**Search over pressure for a chosen density of HfTi2CN2 (Immm)**

For HfTi2CN2 (Immm), the pressure is varied until the density reaches 8.60 g/cm³ within 0.03 g/cm³. All runs use PET-OMAD-S in UPET. The workflow accepts 0, 4, 8, 12 and 16 GPa as settings and no others.

Starting at 0 GPa, the run returns 8.46 g/cm³.

The result is too low, and because pressure raises the density, the search moves to 4 GPa. This run gives 8.59 g/cm³. This is within the tolerance of the target, and the search ends after two runs.